Screening sheets that contain hafnium for a target band gap

Among 9 sheets that contain hafnium, one was sought whose band gap came to 0.83 eV, to within 0.09 eV. The candidates were calculated one by one with r2SCAN+rVV10, using the unnamed plane-wave code.

Values of the mean nearest-neighbour distance, known for each candidate from earlier work, are given in the table below.

```json
[
  {"candidate": "Hf4PtTeSeS8", "form": "single layer", "mean nearest-neighbour distance (Å)": 2.5232},
  {"candidate": "Hf3SnSe8", "form": "single layer", "mean nearest-neighbour distance (Å)": 2.6791},
  {"candidate": "HfS2", "form": "2 layers", "mean nearest-neighbour distance (Å)": 2.5425},
  {"candidate": "HfSn3S8", "form": "3 layers", "mean nearest-neighbour distance (Å)": 2.5634},
  {"candidate": "HfBrN", "form": "single layer", "mean nearest-neighbour distance (Å)": 2.3262},
  {"candidate": "Hf3SnSe2S6", "form": "single layer", "mean nearest-neighbour distance (Å)": 2.5675},
  {"candidate": "Hf4BrN4Cl3", "form": "single layer", "mean nearest-neighbour distance (Å)": 2.2889},
  {"candidate": "HfSe2", "form": "3 layers", "mean nearest-neighbour distance (Å)": 2.6690},
  {"candidate": "Hf4PtSe2S8", "form": "single layer", "mean nearest-neighbour distance (Å)": 2.5122}
]
```

The selection was guided by earlier results for sheets that contain hafnium, in which the band gap was mostly smaller where the mean nearest-neighbour distance was larger.

The first crystal calculated was HfBrN. Its band gap came out at 2.53 eV. The result exceeded the target, and a candidate with a larger mean nearest-neighbour distance was chosen, HfSn3S8 at 2.5634 Å. This gave 1.16 eV. This was too high, so a crystal with a larger mean nearest-neighbour distance was taken next: HfSe2, whose mean nearest-neighbour distance was 2.6690 Å. It gave 0.85 eV. It was thus the crystal that had been looked for, with a result matching the target of 0.83 eV.